Calculations with mBJ in VASP 6.6.1 were made for one candidate after another, to find among 11 crystals that contain magnesium one with a refractive index at 589 nm of 2.16 within 0.06. The crystal structures had been relaxed beforehand with HSE06.

Values of the band gap, taken from earlier calculations, were available for all candidates and are listed below.

\begin{tabular}{lr}
\hline
candidate & band gap (eV) \\
\hline
Mg5ZnO6 (P-6m2) & 4.628 \\
Mg3ZnSe4 (P-43m) & 3.545 \\
Mg3BeGe4P8 (C2) & 1.831 \\
MgGeP2 (I-42d) & 2.273 \\
MgBeGe2P4 (I-4) & 1.959 \\
MgSe (zinc blende) & 4.024 \\
Mg3BN3 (P4/mmm) & 1.288 \\
Mg3ZnS4 (P-43m) & 4.521 \\
Mg2InAgS4 (I-42m) & 2.831 \\
Mg5CdO6 (P-6m2) & 3.435 \\
MgSiO3 (R-3) & 8.200 \\
\hline
\end{tabular}

In earlier results for crystals that contain magnesium, those with a larger band gap had mostly shown a lower refractive index at 589 nm. The candidates were selected on this basis.

MgSiO3 was calculated first and gave 1.62. The value lay below the target. Mg5ZnO6, with a smaller band gap of 4.628 eV, was calculated next and gave 1.57. Mg5ZnO6 did not follow the expected trend. Its result lay further from the target, showing that more than the band gap mattered, and the search continued from there. A result that low called for a smaller band gap. The next candidate, Mg2InAgS4, with a band gap of 2.831 eV, gave 2.16. This was the crystal that had been looked for, and the search ended.